Which of 11 crystals that contain germanium has a minimum optical phonon frequency of 111.16 cm⁻¹, within 3.00 cm⁻¹? This was determined by calculating the minimum optical phonon frequency of one candidate at a time in CP2K with PBE.

From earlier calculations, volume per atom is available for every candidate and is given in the table below.

| candidate | volume per atom (Å³) |
|---|---|
| NbMoGe4 (P4/mmm) | 16.16 |
| Ge2SnPb (R3m) | 31.89 |
| SiGe9 (R3m) | 23.74 |
| Si5Ge (I-4m2) | 20.92 |
| SiGeO4 (I-4) | 15.57 |
| Ge3TeSeS (Cm) | 24.85 |
| Si6GeSn (P-42m) | 22.56 |
| SiGe3 (P2/m) | 23.06 |
| HfTiCo4Ge4 (Cmmm) | 14.39 |
| Si3Ge5 (P-43m) | 22.52 |
| Ge7Pb (Pmm2) | 26.26 |

Earlier results for crystals that contain germanium indicate that those with a larger volume per atom mostly have a lower minimum optical phonon frequency, and the choice was guided by this. Starting with NbMoGe4, a value of 118.27 cm⁻¹ is found. As the result is above the target, Si3Ge5 was chosen next for its larger volume per atom (22.52 Å³). This gives 88.35 cm⁻¹. As the result is below the target, Si5Ge was chosen next for its smaller volume per atom (20.92 Å³). This gives 113.20 cm⁻¹. With the target of 111.16 cm⁻¹ matched within tolerance, the search ends at this crystal after three runs.